### CaF2 (fluorite): density against biaxial strain in the (001) plane

We look for the biaxial strain in the (001) plane at which CaF2 (fluorite) has a density of 3.27 g/cm³. A deviation of up to 0.01 g/cm³ is accepted. Each run is a PBE+D3(BJ) calculation with Quantum ESPRESSO 7.5. Runs can be done at -3, -2, -1 and 0 % and nowhere else. Any answer has to come from one of these settings.

Starting point: 0 %. This gives 3.17 g/cm³. The search stands at a value that is too low. It is known that stretching a crystal usually lowers its density. Following that, the next setting is -1 %. It gives 3.22 g/cm³.

A straight line through the last two points hits the target near -2.0 %. Running at -2 %, the closest setting, gives 3.27 g/cm³. The result falls within the tolerance. The search is done, with three runs in total.

The runs above are summed up in the next table. Rows follow the order of the runs.

```
strain (%),density (g/cm³)
0,3.17
-1,3.22
-2,3.27
```